Calculations with r2SCAN+D3(BJ)-ATM in the unnamed code are run on 9 crystals of space group P6_3mc in turn. The aim is a minimum optical phonon frequency of 12.3 cm⁻¹. The tolerance is 2.0 cm⁻¹.

For each candidate, the mean nearest-neighbour distance is already known from earlier calculations. The table shows these values.

\begin{tabular}{lr}
\hline
candidate & mean nearest-neighbour distance (Å) \\
\hline
WTeSe & 2.601 \\
MgS & 2.440 \\
CaInAsO & 2.286 \\
InS & 2.522 \\
CaGaAsO & 2.120 \\
GaSe & 2.445 \\
CaAlAsO & 2.071 \\
GaS & 2.327 \\
AlS & 2.306 \\
\hline
\end{tabular}

Earlier results for crystals of space group P6_3mc show that those with a larger mean nearest-neighbour distance mostly have a lower minimum optical phonon frequency. This guides the choice of candidates. The first calculation is for CaGaAsO. The minimum optical phonon frequency is 59.6 cm⁻¹. The value is too high. GaSe is calculated next, because its mean nearest-neighbour distance of 2.445 Å is larger. The result is 11.8 cm⁻¹. This crystal is the one that was looked for. The search ends here.